### Tuning the lattice parameter a of SiGe (zinc blende) by pressure

We searched for the pressure that brings the lattice parameter a of SiGe (zinc blende) to 5.439 Å within 0.004 Å, calculating each setting with LDA in the unnamed code. Calculations are available only at 0, 1, 2, 3 and 4 GPa, so the answer is limited to these settings.

A first calculation at 2 GPa yields 5.456 Å.

So far the result is too high. Because pressure usually shortens the lattice parameters, the search continued with 3 GPa and obtained 5.438 Å. With this the target of 5.439 Å is met within the tolerance, and the search is complete.